# Search over biaxial strain in the (001) plane for a target in-plane stress in HfTiCN (P4/mmm)

Task for HfTiCN (P4/mmm): tune the biaxial strain in the (001) plane until the in-plane stress hits -16.4 GPa, within 1.0 GPa. All runs use MS2 in VASP. The only settings we can calculate are -2, -1, +1 and +2 %.

At +1 % the calculation returns 6.5 GPa.

The value so far is too high. Since more stretching needs more tensile stress, the next run moves to -2 %, which gives -16.0 GPa.

This is within the tolerance, so the search stops here.